# The pressure at which H5C9SClO (P-1) reaches a target minimum direct gap

We determine the pressure at which H5C9SClO (P-1) has a minimum direct gap of 1.269 eV. The tolerance is 0.006 eV. Calculations use vdW-DF-cx as implemented in SIESTA 5.4.2. The crystal structures were relaxed beforehand with HSE06+D3. Calculations are available only at 0, 0.5, 1 and 2 GPa.

Our first run uses 0 GPa and returns 1.312 eV. Starting from the end of the range gives a value that exceeds the target. All remaining settings lie on one side. The next choice is 1 GPa, giving 1.251 eV. The last two runs define a straight line. This line meets the target at about 0.70 GPa. We use 0.5 GPa, the nearest available setting, and obtain 1.280 eV. The closest result, 1.280 eV, comes from 0.5 GPa. It still lies outside the tolerance. The target of 1.269 eV lies between the results of the neighbouring settings 0.5 GPa and 1 GPa. A linear interpolation between them gives about 0.69 GPa. No setting therefore satisfies the target.

The table below gives every run in chronological order.

\begin{tabular}{lr}
\hline
pressure (GPa) & minimum direct gap (eV) \\
\hline
0 & 1.312 \\
1 & 1.251 \\
0.5 & 1.280 \\
\hline
\end{tabular}